TaMoN2 (Pmm2): the share of N replaced by O required for a prescribed lattice parameter b

For TaMoN2 (Pmm2), we searched for the share of N replaced by O yielding a lattice parameter b of 2.9120 Å within 0.0009 Å, with each run calculated at the PBE level in VASP 6.6.1. Runs can be carried out only at 0, 6.25, 12.5 and 25 %, with no intermediate settings.

We began at 0 %, which yields 2.9172 Å. With the first run placed at one end of the range of settings and its result too high, all remaining candidates lie on a single side. Among them, 6.25 % comes next, and it gives 2.9126 Å. The run at 6.25 % gives 2.9126 Å and thus meets the target, which completes the search after two runs.